Calculations with LDA, run in Quantum ESPRESSO, were set up to find the biaxial strain in the (001) plane at which the Fermi velocity of ReW2 (Fmmm) reached 6.50 ×10⁵ m/s, give or take 0.02 ×10⁵ m/s. All crystal structures had been relaxed beforehand using PBEsol. Only a fixed set of settings was available for the simulations: -1, 0, +1 and +2 %.

The initial run was made at 0 % and gave 6.77 ×10⁵ m/s.

Too high, and with only one point the direction was unknown. A second run at +2 % gave 6.50 ×10⁵ m/s.

That was close enough to 6.50 ×10⁵ m/s, and the search ended after two runs.